Finding the pressure that gives InP (wurtzite) the required lattice parameter c

We want the pressure at which InP (wurtzite) has a lattice parameter c of 6.883 Å, to within 0.003 Å. The runs below use PBE in VASP. Keep in mind that the calculations are available at 0, 0.5, 1 and 1.5 GPa and at no other settings.

The first run, at 0 GPa, gives 6.901 Å. The current value is too high, and pressure usually shortens the lattice parameters. This points to 0.5 GPa as the next setting. The run gives 6.883 Å. That meets the target within the tolerance, which ends the search after two runs.